## Looking through crystals of space group C2 for a crystal of the right formation energy

The task is to pick, from 13 crystals of space group C2, a crystal whose formation energy is -2.9520 eV/atom, within 0.1000 eV/atom. The formation energy is computed with PBEsol in Quantum ESPRESSO, one candidate after another.

The table below lists the mean nearest-neighbour distance of each candidate, as known from earlier calculations.

| candidate | mean nearest-neighbour distance (Å) |
|---|---|
| HfTiSi6O16 | 1.640 |
| RhRu | 2.634 |
| CdCu2GeSe2S2 | 2.324 |
| Ti2WMoSi4Ge4 | 2.541 |
| HfWO5 | 1.888 |
| Hf3Si3N8 | 1.800 |
| Ca2ZnCoSi4O12 | 1.733 |
| HfCoNiSi2 | 2.345 |
| ScGaSi2O7 | 1.704 |
| Ge2SnO6 | 1.776 |
| Li6HS2I | 2.191 |
| In2CuAuTe2Se2 | 2.524 |
| Si2GeSnO8 | 1.665 |

For crystals of space group C2, earlier results show that those with a larger mean nearest-neighbour distance mostly have a higher formation energy. That helps decide which candidate to try next.

The first candidate is Si2GeSnO8, with a formation energy of -2.1785 eV/atom.

This is too high. Going to a smaller mean nearest-neighbour distance leads to HfTiSi6O16, at 1.640 Å, which gives -2.9339 eV/atom.

With this result the crystal counts as a match for -2.9520 eV/atom, and no further candidates need to be checked.